**Identifying, among films that contain silicon, a crystal with a specified work function**

To find a crystal with a work function of 4.565 eV, within 0.040 eV, among 9 films that contain silicon, the candidates are calculated successively with r2SCAN in the unnamed code. For each candidate, the mean nearest-neighbour distance has been determined in earlier calculations. These values are collected below.

| candidate | crystal structure | film | mean nearest-neighbour distance (Å) |
|---|---|---|---|
| Ti2SiGe(010) | C2/m | 3.6 Å | 2.609 |
| ThSi2(110) | I4_1/amd | 5.8 Å | 2.603 |
| NiPdSiGe(100) | Pmn2_1 | 6.7 Å | 2.313 |
| Ru2SiGe(100) | P2_1 | 4.8 Å | 2.414 |
| Mo2SiGe(100) | – | 10 Å, Mo at the surface | 2.503 |
| YNbBe2Si2(11-20) | P-3m1 | 5.6 Å | 2.402 |
| Zr2Ti3Si10(001) | – | 11 Å, Zr at the surface | 2.541 |
| Si3SnC2(11-20) | P3m1 | 5.3 Å | 1.940 |
| ThCoSi3(100) | I4mm | 10.3 Å | 2.402 |

Earlier results for films that contain silicon show that those with a larger mean nearest-neighbour distance mostly have a smaller work function, and this guides the choice of candidates.

1. ThCoSi3(100) is calculated first and gives 3.995 eV.
2. This result is too low, so a crystal with a smaller mean nearest-neighbour distance is taken next: NiPdSiGe(100), with a mean nearest-neighbour distance of 2.313 Å. It gives 4.598 eV.

This identifies the crystal sought, and the search concludes after two runs.